**Finding a crystal with a chosen band gap among crystals that contain indium**

Among 11 crystals that contain indium, we want the one that reaches a band gap of 0.9 eV, within 0.1 eV. We compute the band gap with LAK in VASP, one crystal after another. We take the crystal structures as relaxed beforehand with PBE, and compute everything here on top of them.

Here is the mean atomic mass for all the candidates, known before we begin:

<table>
<tr><th>candidate</th><th>structure</th><th>mean atomic mass (u)</th></tr>
<tr><td>AlIn3N4</td><td>Pm</td><td>53.43</td></tr>
<tr><td>AlIn3Sb2As2</td><td>Pmm2</td><td>95.60</td></tr>
<tr><td>In2PN</td><td>R3m</td><td>68.66</td></tr>
<tr><td>Ga2InP3</td><td>Imm2</td><td>57.86</td></tr>
<tr><td>Ga4InN5</td><td>R3m</td><td>46.37</td></tr>
<tr><td>Sc2InN3</td><td>Immm</td><td>41.13</td></tr>
<tr><td>ScAlGaInS6</td><td>R3</td><td>44.88</td></tr>
<tr><td>Al2GaInO6</td><td>Cm</td><td>33.45</td></tr>
<tr><td>InAg6Sn</td><td>P4/mmm</td><td>110.09</td></tr>
<tr><td>InCo2Cu</td><td>P3m1</td><td>74.06</td></tr>
<tr><td>KIn2MoF6</td><td>Fm-3m</td><td>47.87</td></tr>
</table>

Earlier results for crystals that contain indium show that those with a higher mean atomic mass mostly have a smaller band gap. We use that to pick which candidate to try.

1. We start with Al2GaInO6, and its band gap comes out at 3.4 eV.
2. Too high. We move to a higher mean atomic mass and take AlIn3Sb2As2, whose mean atomic mass is 95.60 u. It gives 0.3 eV.
3. That lands too low. We choose InCo2Cu, which has a lower mean atomic mass of 74.06 u, and get 0.0 eV.
4. With InCo2Cu, we move further from the target instead of closer. So mean atomic mass doesn't decide everything, and we go on. Since we're below the target, we try AlIn3N4, with its lower mean atomic mass of 53.43 u. It gives 0.9 eV.

That is the one we want, so we stop the search after four runs.